## Matching a set band gap within crystals that contain antimony

The target is a band gap of 1.563 eV, with a tolerance of 0.040 eV, among 9 crystals that contain antimony. Each candidate is calculated in turn with GLLB-SC in GPAW 26.7.0. For the crystal structures, a prior relaxation with HSE06 was used. The mean atomic mass is already known for every candidate and is listed below.

```
candidate,mean atomic mass (u)
CdSiSb2 (I-42d),96
Na2BiSbO4 (C2),55
SrCa2SbN (P4/mmm),61
B8SbAsP6 (Amm2),29
B2SbAs (P3m1),55
Cd2Si2SbAs3 (C2),78
B4SbP3 (I-42m),32
MgGeSb2 (I-42d),85
CdSiSbAs (I2_12_12_1),84
```

Earlier results for crystals that contain antimony show that those with a higher mean atomic mass mostly have a smaller band gap. This guides the choice of candidates. The search begins with MgGeSb2, which gives 0.904 eV. That is too low, so a crystal with a lower mean atomic mass comes next: SrCa2SbN, with 61 u. It gives 1.569 eV. This is the crystal that was looked for, so the search ends here.